The aim is a substitution energy of 2.4 eV, within 0.2 eV, among 13 indium-doped crystals. Each candidate gets its own PBE calculation in VASP.

Known distances to the site's neighbours of the candidates, taken from earlier calculations:

```
candidate	crystal structure	defect	mean distance to neighbours (Å)
MnPt3	Cu3Au type	In-doped, cell of 32 atoms	2.83
Zn2Cd3HgS6	Cm	In-doped, cell of 36 atoms	2.52
ZnHgTeS	R3m	In-doped, cell of 28 atoms	2.64
ZrSn2S6	–	In-doped, sheet, cell of 27 atoms	2.67
Co2PdPtSi2	P-4m2	In-doped, cell of 24 atoms	2.70
AlCuSi2N4	I-4	In-doped, cell of 32 atoms	2.12
MgAg	CsCl type	In-doped, cell of 32 atoms	2.94
ZrTiSn2O6	R3m	In-doped, cell of 40 atoms	2.10
LiPd3	Cu3Au type	In-doped, cell of 32 atoms	2.80
Zn3Si2GeN6	P31m	In-doped, cell of 36 atoms	2.16
Al4Co3Rh	Im-3m	In-doped, cell of 32 atoms	2.59
GePbB2O6	R-3	In-doped, cell of 40 atoms	2.53
Li2CdPb	Heusler	In-doped, cell of 32 atoms	3.00
```

Earlier results for indium-doped crystals show that those with a larger distance to the site's neighbours mostly have a lower substitution energy. This guides the choice among the candidates.

The search starts with In-doped ZnHgTeS, whose substitution energy comes out at -0.4 eV.

Too low. Next is In-doped AlCuSi2N4, which has a smaller distance to the site's neighbours (2.12 Å), giving 3.4 eV.

The two most recent results, joined by a straight line, point to a distance to the site's neighbours of roughly 2.26 Å. In-doped Zn3Si2GeN6, with 2.16 Å, is the nearest remaining candidate, and its calculation gave 2.4 eV.

Found it. This crystal meets the tolerance after three runs.